# Among crystals of space group Pm that contain carbon, a crystal with the wanted mean nearest-neighbour distance

The task is to find, among 10 crystals of space group Pm that contain carbon, a crystal whose mean nearest-neighbour distance lies within 0.020 Å of 1.892 Å. Candidates are calculated one after the other with PBEsol in GPAW 26.7.0. Each candidate's mean atomic mass is known beforehand and is shown in the following table.

\begin{tabular}{lr}
\hline
candidate & mean atomic mass (u) \\
\hline
Si2Ge3C3 & 38.8 \\
NbSi2Sn2PbC2 & 77.2 \\
Si2Sn3C3 & 56.0 \\
Si8GeSnC10 & 26.8 \\
Si7Ge3SnC5 & 37.1 \\
Hf2TaCN2 & 96.3 \\
Si2Pb3C3 & 89.2 \\
GeSn6C & 99.6 \\
Si5Ge5C2 & 44.0 \\
Zr2HfIn3C6 & 64.8 \\
\hline
\end{tabular}

Among crystals of space group Pm that contain carbon, a higher mean atomic mass has mostly gone with a larger mean nearest-neighbour distance in earlier results, and the search uses this as a guide.

1. The first candidate is Zr2HfIn3C6, and its mean nearest-neighbour distance comes out as 2.319 Å.
2. This is above the target, and Si8GeSnC10 is chosen next for its lower mean atomic mass of 26.8 u. It yields 1.901 Å.

This matches the target of 1.892 Å, so the search stops with this crystal.